Out of 13 crystals of space group R3m, we want the one with a maximum zone-centre phonon frequency without LO shift of 218 cm⁻¹, give or take 20 cm⁻¹. Each candidate gets its own PET-OMAD-S run in UPET 0.3.1. First, the volume per atom of each candidate. These come from earlier calculations.

| candidate | volume per atom (Å³) |
|---|---|
| MgHg4S5 | 24.7 |
| K4ZnBiAs | 39.5 |
| LuYBiAs | 26.3 |
| Ga3AlAs4 | 22.8 |
| AlInB2N4 | 9.2 |
| Li4Ga2CdPd | 14.8 |
| GaIn3Bi2As2 | 31.4 |
| AlGa3Sb4 | 28.7 |
| In4Sb2AsP | 30.6 |
| ZnSnN2 | 13.5 |
| Zn4CdSe4S | 22.8 |
| Zn4SnTe4Se | 24.7 |
| NbSiC2 | 12.2 |

Earlier results on crystals of space group R3m tell us something. Volumes per atom and maximum zone-centre phonon frequencies without LO shift mostly move in opposite directions there. A larger volume per atom points to a lower maximum zone-centre phonon frequency without LO shift. That guides the search.

The first run is MgHg4S5, and it gives 350 cm⁻¹. Above target. Next is AlGa3Sb4, whose volume per atom is larger, at 28.7 Å³. We get 317 cm⁻¹. Too high. So next we want a larger volume per atom. That's GaIn3Bi2As2, at 31.4 Å³. It gives 206 cm⁻¹. That is within the tolerance of the target. So we have found it, after three runs.